In this protocol the strain along [100] under uniaxial stress is varied until the volume per atom of Mo3P (I-42m), calculated with MACE-MPA-0 in MACE, matches 14.232 Å³ within 0.004 Å³. Runs are available at -1.6, -0.8, 0, +0.8 and +1.6 % and at no other setting.

A first calculation at 0 % gives a value of 14.269 Å³. As the current result is too high and stretching a crystal usually gives it more volume, the search continues on the side this indicates, with −0.8 %. That run gives 14.248 Å³. A straight line through the last two runs reaches the target at about −1.41 %. The nearest available setting is −1.6 %, and there the calculation gives 14.231 Å³. The search thus ends at −1.6 %, where the value of 14.231 Å³ agrees with the target within the tolerance. It took three runs.